This memo tracks a search over 13 crystals that contain carbon. Target shear modulus: 37.98 GPa, within 6.00 GPa. Runs use PET-MAD-S 1.6 in UPET 0.3.1, one crystal at a time. The candidates and their formation energy, as found in earlier calculations, are as follows.

```
candidate          formation energy (eV/atom)
Ta2Nb3CN4 (Cm)                         −1.201
Ta4VCN4 (Cm)                           −1.197
Si4GeC (Imm2)                           0.245
Ge4Sn7C3 (R3m)                          0.551
Ti3V2CN4 (R3m)                         −1.535
Nb5C2N3 (R-3m)                         −0.986
VWC2 (P-6m2)                           −0.255
Ta8C5 (R-3m)                           −0.717
Ta2C (CdI2 type)                       −0.718
Hf3Mo3C2N4 (P3m1)                      −0.774
WMoC (I-4m2)                           −0.015
W6C5 (C2/m)                             0.122
TiAlWC (P-3m1)                         −0.419
```

Earlier results for crystals that contain carbon show that a higher formation energy mostly goes with a lower shear modulus. This guides the choice.

First candidate: Si4GeC. Its shear modulus is 66.91 GPa. Too high, so we look for a higher formation energy. Ge4Sn7C3 has 0.551 eV/atom. It gives 33.97 GPa. That matches the target of 37.98 GPa. This is the crystal sought.